Setting the minimum direct gap of LiGaS2 (Pna2_1) by thickness of a film with (010) faces

For LiGaS2 (Pna2_1), the thickness of a film with (010) faces is varied until the minimum direct gap equals 2.895 eV within 0.002 eV. Each run is a PBEsol calculation in GPAW 26.7.0. The accessible settings are limited to 3.9, 7.9, 11.8 and 15.8 Å.

At 7.9 Å, the first result is 2.900 eV. Too high. To establish the direction, the next run is at 15.8 Å, which gives 2.890 eV. With the target between the results at 7.9 Å and 15.8 Å, the intermediate setting 11.8 Å is run next and gives 2.896 eV. The target of 2.895 eV is met within tolerance, and the search stops here.

The following table records each run described above, in the order performed.

```
thickness (Å)	minimum direct gap (eV)
7.9	2.900
15.8	2.890
11.8	2.896
```